### A wanted ionisation energy among sheets that contain bromine

Task: among 11 sheets that contain bromine, find one with an ionisation energy of 5.70 eV, within 0.08 eV. I compute one candidate at a time, using PBEsol in the unnamed code. The band gap of every candidate is already known from earlier calculations. I list them here.

\begin{tabular}{lr}
\hline
candidate & band gap (eV) \\
\hline
Pb2BrN & 0.971 \\
BiSbBr2O2 & 1.788 \\
BiBrO & 2.385 \\
MgZnBrCl3 & 4.090 \\
CdPb2Br6 & 2.933 \\
IrBr3 & 1.797 \\
Ge2BrN & 0.826 \\
Cd2PbBr6 & 3.307 \\
CdBr2 & 3.327 \\
AlBr3 & 4.069 \\
MoTe4Br & 0.956 \\
\hline
\end{tabular}

Among sheets that contain bromine, a larger band gap has mostly gone with a higher ionisation energy in earlier results. This guides my choice. First candidate: BiSbBr2O2. Result: 6.67 eV. The result is above the target, so the next pick has a smaller band gap. That is Ge2BrN, with 0.826 eV, and it gives 5.10 eV. A linear estimate gives a band gap of about 1.194 eV. Among the remaining candidates, Pb2BrN is closest with 0.971 eV. It gives 5.74 eV. That is the crystal sought. I needed three runs to find it.